**The maximum zone-centre phonon frequency without LO shift across crystals of space group C2/m that contain tin: finding a match to a target**

Here the search runs over 9 crystals of space group C2/m that contain tin, seeking a maximum zone-centre phonon frequency without LO shift of 136.1 cm⁻¹ within 10.0 cm⁻¹. We compute one candidate at a time, with PET-OMat-S in UPET 0.3.1. For each candidate the mean atomic mass is known in advance, as shown in the following table.

```
candidate  mean atomic mass (u)
La2MnSnO6                    55
SrAg2SnS4                    69
Pt2MoSnS8                    72
Ag2SnPbS4                    84
Fe5SnN6                      40
Ga2Ni3Sn2                    79
Ag2Au3Sn                    154
Ti5SnN6                      37
Nb2NiSnO8                    41
```

We choose with a rule drawn from earlier results for crystals of space group C2/m that contain tin: a higher mean atomic mass mostly means a lower maximum zone-centre phonon frequency without LO shift.

The first candidate is SrAg2SnS4, with a maximum zone-centre phonon frequency without LO shift of 252.5 cm⁻¹. The result lies above the target. We therefore move to Ag2SnPbS4, with a higher mean atomic mass of 84 u, and obtain 243.3 cm⁻¹. Too high. The next candidate, Ag2Au3Sn, has a higher mean atomic mass (154 u) and gives 143.0 cm⁻¹. Since the result lies within the tolerance, this is the crystal sought and no further candidates need checking.